## Biaxial strain in the (100) plane as a control on the volume per atom of LaYAl2O6 (I-42m)

For LaYAl2O6 (I-42m), the goal is a volume per atom of 10.71 Å³ within 0.02 Å³, and the biaxial strain in the (100) plane that gives it is sought through r2SCAN+D3(BJ) calculations in the unnamed plane-wave code. Only the settings 0, +1, +2 and +3 % were available for the runs.

A first run is made at 0 % and gives 10.41 Å³. The value so far is too low. Since stretching a crystal usually gives it more volume, the next setting is +2 %, which gives 10.70 Å³. This is within the tolerance, and the search ends after two runs.